The question is at which biaxial strain in the (110) plane the density of InAs (zinc blende) reaches 5.57 g/cm³, within 0.01 g/cm³. We answer it with r2SCAN calculations in the unnamed plane-wave code. Keep in mind that the calculations are available at -1.5, -1, -0.5 and 0 % and at no other settings.

Starting at 0 %, we obtain 5.53 g/cm³. At this point the result is too low. It is known that stretching a crystal usually lowers its density. Following that, the next run uses -1 %, and the value there is 5.60 g/cm³.

The last two runs suggest, by a straight line, a setting of about -0.57 %. At -0.5 %, the closest available, the result is 5.57 g/cm³. That meets the target: at -0.5 % the value is 5.57 g/cm³.